Sought: the pressure that gives KEuHfWO6 (F-43m) a mean nearest-neighbour distance of 2.1806 Å ± 0.0010 Å. Method: MACE-MPA-0. Program: MACE 0.3.16. Calculations are available only at 0, 1.5, 3, 4.5 and 6 GPa.

The search begins at 0 GPa with a result of 2.1942 Å. The result is too high. The next setting, 3 GPa, was taken on the side indicated by the fact that pressure usually brings the atoms closer together. It gave 2.1812 Å. This meets the target within the tolerance. No further runs were made.